## Finding the biaxial strain in the (001) plane that gives Ba2Bi2O5 (P2_1/c) a chosen volume per atom

For Ba2Bi2O5 (P2_1/c), the volume per atom is to reach 19.069 Å³, within 0.050 Å³. The biaxial strain in the (001) plane needed for this is found with r2SCAN calculations in VASP 6.6.1. The calculations cover only the settings -2.4, -1.2, 0, +1.2 and +2.4 %.

The first run, at 0 %, gives 18.832 Å³. The next run uses +1.2 % and gives 19.076 Å³. This choice follows from the last result, which was too low, and from the fact that stretching a crystal usually gives it more volume. This meets the target of 19.069 Å³ within the tolerance. The search is complete.